Exercise: at which share of Si replaced by Al does the density of CoSiGe (P4/nmm) reach 6.01 g/cm³, within 0.03 g/cm³? We answer this with r2SCAN calculations in VASP 6.6.1. Consider only 0, 25, 50, 75 and 100 %, since runs at any other setting are not possible here.

A first calculation at 25 % gives 6.44 g/cm³. This is too high. One run does not show which direction lowers the value, so a second run is made at 50 %. It gives 6.32 g/cm³. We proceed further, to 75 %, because the previous step fell short. It gives 6.17 g/cm³. The last step went the right way but not far enough. The next run is at 100 %, further on, and gives 6.03 g/cm³. The result is within the tolerance of the target value, so no further run is needed. The search took four runs.

The complete sequence of runs is summarized below.

| share replaced (%) | density (g/cm³) |
|---|---|
| 25 | 6.44 |
| 50 | 6.32 |
| 75 | 6.17 |
| 100 | 6.03 |